At what strain along [010] under uniaxial stress does MgSiN2 (Pna2_1) reach a mean nearest-neighbour distance of 1.8383 Å, within 0.0004 Å? Calculations with PET-OMat-S in UPET can answer that, as follows. Runs can be set up at -1.2, 0, +1.2 and +2.4 %, but not at any setting other than these.

The first calculation is at 0 % and yields 1.8353 Å. The value so far is too low. Since stretching a crystal usually moves its atoms apart, the next setting to try is +1.2 %, which gives 1.8381 Å. That counts as a match for the target, and the search is finished after two runs.